We sought, among 10 crystals of the Cu3Au type that contain rhodium, a crystal with a Grüneisen parameter of 2.55, within 0.02. The Grüneisen parameter was calculated for one candidate at a time with PET-OMAD-S in UPET.

The table below gives the formation energy of each candidate, taken from earlier calculations.

| candidate | formation energy (eV/atom) |
|---|---|
| HfRh3 | -0.747 |
| Al3Rh | -0.495 |
| Cu3Rh | 0.063 |
| Ag3Rh | 0.255 |
| CuRh3 | 0.112 |
| Rh3Ir | -0.008 |
| ZrRh3 | -0.708 |
| RhIr3 | -0.008 |
| NbRh3 | -0.548 |
| TiRh3 | -0.647 |

For crystals of the Cu3Au type that contain rhodium, earlier calculations indicate that the Grüneisen parameter is mostly larger where the formation energy is higher. This relation informed the order in which candidates were examined.

For HfRh3, taken first, the result is 2.13. Since the result is too low, a candidate with a higher formation energy was selected, namely CuRh3 (0.112 eV/atom), which gives 2.38. The result is under the target, so we moved to Ag3Rh, a crystal with a higher formation energy (0.255 eV/atom). Its value is 2.56. Its value matches the target of 2.55 within the tolerance, so this is the crystal being looked for.